To identify which of 11 crystals of three elements had a volume per atom of 10.473 Å³ within 0.400 Å³, the candidates were calculated individually with PBEsol in Quantum ESPRESSO 7.5.

The candidates are listed below together with their mean atomic mass, which was known in advance.

```
candidate           mean atomic mass (u)
Li2MgPb (P6_3/mmc)                 61.35
Au2MoO4 (spinel)                   79.13
Nb3IrSi4 (Pm)                      72.91
CoNiB2 (Amm2)                      34.81
CrAuS2 (R-3m)                      78.27
ZrTi3N4 (P4/mmm)                   36.36
Li4PbN2 (I4_1/amd)                 37.57
YSc4N5 (C2/m)                      33.88
Ta2Pt6Si (P-6)                    173.38
Ca4PdO6 (R-3c)                     32.98
Li8SnO6 (R-3)                      18.01
```

The choice of candidates was guided by earlier results for crystals of three elements, in which the volume per atom was mostly larger where the mean atomic mass was higher.

Starting with Li4PbN2, the calculation gave 13.640 Å³. The value lay above the target, so the search moved to a lower mean atomic mass. For Li8SnO6, with 18.01 u, the calculation gave 8.721 Å³. By a linear estimate from the two latest results, the target corresponds to a mean atomic mass of about 24.98 u. The closest remaining candidate, Ca4PdO6 at 32.98 u, yielded 12.467 Å³. The search, which comprised three runs in total, did not produce the wanted crystal. Its guiding rule and the results obtained up to that point required a mean atomic mass from 18.01 u to 32.98 u, and no remaining candidate met this condition. The nearest result, 8.721 Å³, belonged to Li8SnO6.